The target is a density of 5.00 g/cm³ for Zn2SeS (P3m1), to within 0.01 g/cm³. Runs with PBEsol in GPAW at different values of the biaxial strain in the (0001) plane are used to locate it. The calculations are restricted to the following settings: -3.6, -2.4, -1.2 and 0 %.

The first run, at 0 %, gives 4.84 g/cm³. With the value too low, the choice of the next setting follows from the fact that stretching a crystal usually lowers its density. Accordingly, −1.2 % is tried next, and it yields 4.92 g/cm³. Based on a linear estimate through the last two runs, the target should lie at about −2.4 %. At −2.4 %, the nearest available setting, the result is 5.00 g/cm³. The result is close enough to the target of 5.00 g/cm³, and the search stops after three runs.

The complete set of runs, in order of execution, is given in the table that follows.

\begin{tabular}{lr}
\hline
strain (\%) & density (g/cm³) \\
\hline
0 & 4.84 \\
-1.2 & 4.92 \\
-2.4 & 5.00 \\
\hline
\end{tabular}